Here's a search through 11 crystals of four elements for a band gap of 1.9 eV (tolerance 0.1 eV). Each band gap is a PBEsol calculation in VASP, done one candidate at a time.

Earlier calculations give the following mean nearest-neighbour distance for the candidates:

| candidate | mean nearest-neighbour distance (Å) |
|---|---|
| GaFeAs2O6 (R3) | 1.85 |
| Al2InB3N6 (P31m) | 1.66 |
| HfSi2GeO8 (Pm) | 1.84 |
| Ce2AsICl2 (P4mm) | 2.97 |
| Mg2Co3Ni3C2 (P-4m2) | 2.02 |
| Rb2NbVO6 (Fm-3m) | 2.10 |
| Cd2MoSiO7 (Cm) | 1.80 |
| LaTaPb2O6 (C2/m) | 2.13 |
| NaScMn4As4 (C2/m) | 2.46 |
| Sr2ZrTiO6 (I4/m) | 2.10 |
| BeSnSeS (P3m1) | 2.36 |

Earlier results for crystals of four elements show that a larger mean nearest-neighbour distance mostly goes with a smaller band gap, so that's a useful guide for picking the next candidate.

The first calculation is for Mg2Co3Ni3C2. It gives 0.0 eV.

Since the result is below the target, I picked a crystal with a smaller mean nearest-neighbour distance, Al2InB3N6 with 1.66 Å, and got 3.1 eV.

A straight-line fit to the last two points suggests a mean nearest-neighbour distance of about 1.80 Å. That makes Cd2MoSiO7 (1.80 Å) the best remaining pick, and it comes out at 2.3 eV.

From the last two results, a linear estimate gives a mean nearest-neighbour distance of about 1.87 Å. Of the remaining crystals, GaFeAs2O6 is nearest with 1.85 Å. Its result is 0.4 eV.

That's too low, so next is a crystal with a smaller mean nearest-neighbour distance: HfSi2GeO8, at 1.84 Å. It gives 1.9 eV.

It's within the tolerance, so this is the one. Total: five runs.